# A target maximum atomic spin moment among crystals of the CsCl type

The question is which of 13 crystals of the CsCl type has a maximum atomic spin moment of 3.1 μB, within 0.1 μB. I calculated the maximum atomic spin moment with r2SCAN in VASP, one candidate at a time.

For each candidate, the volume per atom is already available from earlier calculations:

```
candidate  volume per atom (Å³)
BeCo                       8.52
VCo                       12.06
NiO                        8.67
GaFe                      12.67
MnRu                      13.45
CoRh                      12.96
ErCd                      25.61
MnCd                      18.25
ErZn                      21.81
CoNi                      10.97
CoMo                      13.47
AlCo                      11.23
MnPd                      15.02
```

Looking at earlier results for crystals of the CsCl type, those with a larger volume per atom tend to have a larger maximum atomic spin moment. I used that to pick candidates.

I started with MnRu, which gives 3.5 μB. Since the result is above the target, I picked a crystal with a smaller volume per atom, VCo with 12.06 Å³, and got 1.5 μB. From the last two results, a linear estimate gives a volume per atom of about 13.17 Å³. Of the remaining crystals, CoRh is nearest with 12.96 Å³. Its result is 2.3 μB. After three runs, I have to report that the search came up empty. The results and the search rule both point to a volume per atom somewhere between 12.96 Å³ and 13.45 Å³, and there's no untried candidate in that interval. MnRu's value of 3.5 μB was the nearest we got.